The question was at which biaxial strain in the (111) plane the volume per atom of Ni3Ge (Cu3Au type) would reach 10.342 Å³, within 0.030 Å³, and we answered it with PBEsol calculations in VASP. Only the settings -4.5, -3, -1.5 and 0 % are admissible for the calculations.

At 0 %, the starting point, the calculation gave 10.958 Å³. Since stretching a crystal usually gives it more volume, and our value was too high, we went to -3 % next. It came out at 10.542 Å³. We drew a straight line through the last two points, which hit the target near -4.4 %. We ran at -4.5 %, the closest setting we had, and got 10.336 Å³. So we had hit the target within the tolerance and stopped.